# Finding the pressure that gives a target density for ZrRu (CsCl type)

Question: at what pressure does the density of ZrRu (CsCl type) reach 9.514 g/cm³, within 0.020 g/cm³? I answered this with WC calculations in GPAW. The setting can only take the values 0, 2, 4 and 8 GPa.

The initial calculation at 4 GPa gives 9.613 g/cm³. The value so far is too high. Since pressure raises the density, the next setting to try is 0 GPa, which gives 9.427 g/cm³.

A straight-line estimate through the last two runs gives about 1.9 GPa. Running the nearest setting, 2 GPa, yields 9.522 g/cm³. This meets the target within the tolerance. Total: three runs.